Which of 16 crystals that contain aluminium has a formation energy of -3.303 eV/atom, within 0.100 eV/atom? You calculate the formation energy for one candidate at a time with r2SCAN+rVV10 in the unnamed plane-wave code.

The mean atomic mass is known for all candidates and appears in the following table.

| candidate | structure | mean atomic mass (u) |
|---|---|---|
| Al3GaP2N2 | P3m1 | 30 |
| TiAlCuRh | F-43m | 60 |
| Ta2Al3Ni | P6_3/mmc | 84 |
| Y2ScAl3N6 | C2/m | 32 |
| Al8Te2Se3S3 | P3m1 | 50 |
| Al2In4PN5 | P3m1 | 51 |
| SrHfAl2O6 | R32 | 42 |
| MgAl2Se4 | R-3m | 56 |
| Al4As3P | Amm2 | 45 |
| Al3O4 | Imma | 21 |
| Al2O3 | R-3 | 20 |
| Al3NiCuPt | Amm2 | 66 |
| NbAlO4 | Cmc2_1 | 31 |
| Al3Ir2 | P-3m1 | 93 |
| Al3As2P | Imm2 | 44 |
| AlGa2N3 | Fmm2 | 35 |

For crystals that contain aluminium, previous calculations show that mean atomic mass and formation energy mostly rise together. A higher mean atomic mass thus points to a higher formation energy, and we choose accordingly. Al3NiCuPt comes first, with a formation energy of -0.515 eV/atom. Too high, so you choose Al3O4, whose mean atomic mass is lower at 21 u. The calculation gives -2.834 eV/atom. To bring the value down, you take Al2O3, with a lower mean atomic mass (20 u), and obtain -3.291 eV/atom. That matches the target of -3.303 eV/atom, and the search ends after three runs.